Which of 8 crystals that contain chlorine has a band gap of 5.98 eV, within 0.20 eV? The band gap is calculated for one candidate at a time with rSCAN in Quantum ESPRESSO. Before these calculations, the structures were relaxed with PBEsol.

The mean atomic mass of each candidate is already known:

```
candidate	structure	mean atomic mass (u)
NaLi3Cl4	Pm-3m	23
Ag2ICl	P3m1	95
LiCl	rock salt	21
SrCl2	fluorite	53
KCl	rock salt	37
Cs2LiAgCl4	P4mm	65
LiAgCl2	P4/mmm	46
NaCl	rock salt	29
```

For crystals that contain chlorine, earlier results indicate that the band gap mostly falls as the mean atomic mass rises: a higher mean atomic mass usually means a smaller band gap. This informs the selection.

The first candidate, Ag2ICl, gives a band gap of 1.31 eV.

Since the value is too low, LiAgCl2 follows, with its lower mean atomic mass of 46 u. The result is 1.90 eV.

Too low, so the search turns to a lower mean atomic mass, choosing LiCl (21 u), which gives 7.32 eV.

The last two results, joined by a straight line, point to a mean atomic mass near 27 u. Among those left, NaCl at 29 u is closest, and it gives 5.87 eV.

This crystal is therefore the one sought, and the search ends.